A target volume per atom among crystals of space group P4/mmm

The search covers 9 crystals of space group P4/mmm and seeks a volume per atom of 16.575 Å³, within 0.300 Å³. Each step is one rMS-RPBEl calculation in VASP. The table lists the known mean atomic mass of each candidate.

\begin{tabular}{lr}
\hline
candidate & mean atomic mass (u) \\
\hline
In4NiAg & 104.31 \\
TaAu & 188.96 \\
FeNiPt2 & 126.17 \\
Al4Ni3Ru & 48.13 \\
In4NiCu & 96.92 \\
TiAlAg2 & 72.65 \\
TiAlCu2 & 50.49 \\
FeRuSi4 & 44.88 \\
TaMo2 & 124.28 \\
\hline
\end{tabular}

Guide: among crystals of space group P4/mmm, earlier results link a higher mean atomic mass with a larger volume per atom in most cases.

For Al4Ni3Ru, the first candidate, the volume per atom is 12.314 Å³. Since the value is too low, the next candidate has a higher mean atomic mass: In4NiAg, with 104.31 u. Result: 21.715 Å³. A straight line through the last two results puts the target at a mean atomic mass of about 73.59 u. Of those left, TiAlAg2 (72.65 u) is nearest and gives 16.698 Å³. The target of 16.575 Å³ is met by TiAlAg2, at 16.698 Å³.